At which pressure does the lattice parameter a of Li2AlAgN2 (Pmn2_1) come to 3.1632 Å, within 0.0050 Å? This is determined from PET-OMat-S calculations carried out in UPET 0.3.1. Calculations can be carried out only at 0, 3, 6 and 12 GPa.

The initial run is made at 0 GPa and yields 3.2191 Å.

The current value is too high. It is known that pressure usually shortens the lattice parameters. The search therefore moves to 3 GPa, which yields 3.1909 Å.

Linear estimation from the last two results places the target near 5.9 GPa. The closest setting available is 6 GPa, where the value is 3.1650 Å.

The target, 3.1632 Å, is thus reached within the tolerance after three runs.